The aim is to identify the biaxial strain in the (010) plane for which the minimum direct gap of Ti2SnPb3O9 (Pmm2) equals 1.93 eV to within 0.01 eV. This is addressed by calculations with VASP 6.6.1 at the PBE level. Only the settings 0, +1.2, +2.4 and +3.6 % could be sampled in the runs.

A first run at 0 % gives 1.87 eV. With the first run placed at the extreme setting and its value too low, all remaining candidates lay on one side. Of these, +1.2 % was calculated next and yielded 1.89 eV. A straight line through the last two results reaches the target at about +3.6 %. The nearest available setting, +3.6 %, gives 1.97 eV. A linear estimate from the last two runs places the target at about +2.4 %. The calculation is therefore performed at +2.4 %, the closest available setting, and yields 1.93 eV. The result therefore agrees with the target of 1.93 eV within the tolerance, so no further runs were made. In total, four runs were required.